**Finding a crystal with a set density among crystals of two elements**

Candidates: 12 crystals of two elements. Wanted: a density of 12.177 g/cm³, allowing 0.300 g/cm³. Each is calculated in turn with SevenNet-0 in SevenNet 0.13.0. Before starting, the mean atomic mass of each crystal is available, as follows.

```
candidate   structure  mean atomic mass (u)
Fe3Ni2           C2/m                    57
Si3N4            P31c                    20
CoSn           P6/mmm                    89
FeGe           P6/mmm                    64
Co3Pd      Cu3Au type                    71
SiSn            I-4m2                    73
WB2              R-3m                    68
PbBi             R-3m                   208
TaPd3        P6_3/mmc                   125
RhRu5           P-6m2                   101
CuPd        CsCl type                    85
W2Mo3          I4/mmm                   131
```

For crystals of two elements, a higher mean atomic mass has mostly gone with a higher density in earlier results. This guides the choice here.

Started with W2Mo3. Its density comes out at 13.534 g/cm³. Going to a lower mean atomic mass because the value is too high: TaPd3, mean atomic mass 125 u, result 13.304 g/cm³. Result above target. Next candidate RhRu5, whose mean atomic mass of 101 u is lower. It gives 12.011 g/cm³. This is the crystal sought (target 12.177 g/cm³). Search stopped after three runs.